Determining the biaxial strain in the (010) plane needed for a given density of states near the Fermi level of TiTaSi2 (P-6m2)

In this example we ask at which biaxial strain in the (010) plane the density of states near the Fermi level of TiTaSi2 (P-6m2) reaches 0.58 states/eV per atom, within 0.01 states/eV per atom. We answer the question with calculations using PBEsol in VASP 6.6.1. The calculations can be carried out only at the following settings: -3.6, -2.4, -1.2 and 0 %.

At 0 %, the calculated value is 0.42 states/eV per atom. With the first run at an end of the range and its result too low, the remaining candidates lie on one side. -2.4 % is run next and gives 0.52 states/eV per atom.

Assuming a straight line through the two most recent points, we expect the target at about -3.8 %. The run at -3.6 %, the nearest available setting, gives 0.58 states/eV per atom. This lies within the tolerance, and we stop the search at this point.